Calculations with SevenNet-l3i5, done in SevenNet 0.13.0, are used to find the strain along [001] under uniaxial stress at which the mean nearest-neighbour distance of Fe3CoNiPd (Cm) comes to 2.455 Å, within a tolerance of 0.001 Å. For reference, the available settings are -1.2, 0, +1.2 and +2.4 %, and no others.

The first run, at 0 %, gives 2.448 Å. It is known that stretching a crystal usually moves its atoms apart. With the current value too low, the next setting to try is +1.2 %, which yields 2.453 Å. That was a step in the right direction, though too short. At +2.4 %, further along, the result is 2.455 Å. With this, the target of 2.455 Å is reached within the tolerance, and no further runs are needed.